A target lattice parameter a among crystals with the rock-salt structure

Here the target is a lattice parameter a of 5.3576 Å, within 0.0600 Å. There are 10 crystals with the rock-salt structure to choose from. We work through them one at a time with PBE in VASP 6.6.1. We start from the mean atomic mass, which is known for all candidates:

| candidate | mean atomic mass (u) |
|---|---|
| NdTe | 136 |
| NdS | 88 |
| PdSi | 67 |
| ZrSi | 60 |
| CeN | 77 |
| NbN | 53 |
| MgO | 20 |
| NdO | 80 |
| NdSe | 112 |
| AlP | 29 |

For crystals with the rock-salt structure, earlier results link mean atomic mass and lattice parameter a. Where the mean atomic mass is higher, the lattice parameter a is mostly larger too. That steers the search. The first candidate is NbN. Its lattice parameter a comes out at 4.4184 Å. The value falls short. We choose NdSe next, since its mean atomic mass, 112 u, is higher. It gives 6.0329 Å. Drawing a straight line through the last two results suggests a mean atomic mass of about 87 u. Next is NdS, which comes nearest with 88 u. It returns 5.7825 Å. A straight line through the last two results puts the target at a mean atomic mass of about 47 u. Of the candidates left, ZrSi comes nearest, at 60 u, and it gave 5.3972 Å. This crystal meets the target of 5.3576 Å. The search is complete.